**Finding the biaxial strain in the (001) plane that sets the density of FeCoNiPt (Pmmm)**

We seek the biaxial strain in the (001) plane that brings the density of FeCoNiPt (Pmmm) to 12.612 g/cm³. The tolerance is 0.020 g/cm³. Calculations use PBEsol in VASP. Calculations are available only at -1, 0, +1 and +2 %.

We start at 0 %. This gives 12.847 g/cm³. The current result is too high. It is known that stretching a crystal usually lowers its density. The search therefore moves to +1 %, which gives 12.722 g/cm³.

A straight line through the last two points meets the target near +1.9 %. We take +2 %, the nearest setting, which gives 12.602 g/cm³. It matches the target of 12.612 g/cm³ within the tolerance. No further runs are needed.